The question is which of 14 crystals of two elements comes within 20.00 cm⁻¹ of a maximum zone-centre phonon frequency without LO shift of 359.72 cm⁻¹. Calculations with PET-OMat-S in UPET 0.3.1 check one candidate at a time. Each candidate already has a calculated volume per atom. The values are these:

```
candidate            volume per atom (Å³)
Ti2C (R-3m)                         13.32
YAu (CsCl type)                     23.40
FePb2 (rutile)                      24.26
NbO2 (P4_2/mnm)                     12.28
BaS (rock salt)                     33.66
NiPt3 (Cu3Au type)                  14.52
TiSe (WC type)                      17.28
Cr7W6 (R-3m)                        13.77
NiAg (P-3m1)                        14.36
LuPd3 (Cu3Au type)                  16.93
Au2Pb (cubic Laves)                 22.23
BaSi2 (P-3m1)                       25.75
Nb3Ag (Cu3Au type)                  18.15
NiRu5 (Pmn2_1)                      13.36
```

For crystals of two elements, earlier results link a larger volume per atom to a lower maximum zone-centre phonon frequency without LO shift in most cases. The search uses this to pick candidates.

The first calculation treats Au2Pb and yields 167.84 cm⁻¹.

That is too low, so the next candidate has a smaller volume per atom: NiPt3, at 14.52 Å³. It gives 198.05 cm⁻¹.

The result falls short of the target. We move to a smaller volume per atom and pick NbO2 (12.28 Å³), which gives 678.51 cm⁻¹.

A straight line through the last two results puts the target at a volume per atom of about 13.77 Å³. Of the remaining candidates, Cr7W6 comes closest (13.77 Å³) and gives 358.22 cm⁻¹.

The value falls within the tolerance, which makes this the crystal the search looks for.